### The share of Sb replaced by As at which Al8In2Sb5P5 (Cm) attains a specified mean nearest-neighbour distance

The mean nearest-neighbour distance of Al8In2Sb5P5 (Cm) is to be brought to 2.4712 Å, within 0.0030 Å, by adjusting the share of Sb replaced by As. All runs use r2SCAN in VASP 6.6.1. Calculations are available only at the following settings: 0, 20, 60, 80 and 100 %.

The first run, at 100 %, gives 2.4122 Å. An extreme setting was used for the first run, and the resulting value fell short of the target. The remaining settings all lie on one side of it. Of these, 60 % came next and gave 2.4360 Å.

A linear estimate from the last two results places the target near 1 %. At 0 %, the closest setting available, the value is 2.4718 Å. The target is thereby reached within the tolerance, which ends the search after a total of three runs.